The aim is the biaxial strain in the (001) plane at which SrLi2Nb2O7 (Cmcm) has an in-plane stress of 1.74 GPa, to within 0.30 GPa. Calculations use PET-OMat-S in UPET. Only the settings -1.5, -0.75, +0.75 and +1.5 % are available for calculation, and no values in between can be run.

The search begins at -1.5 %, with a result of -3.06 GPa.

It is known that more stretching needs more tensile stress. Because the current value is too low, the next run used +0.75 % and obtained 1.58 GPa.

That result is within the tolerance, and the search stops after two runs.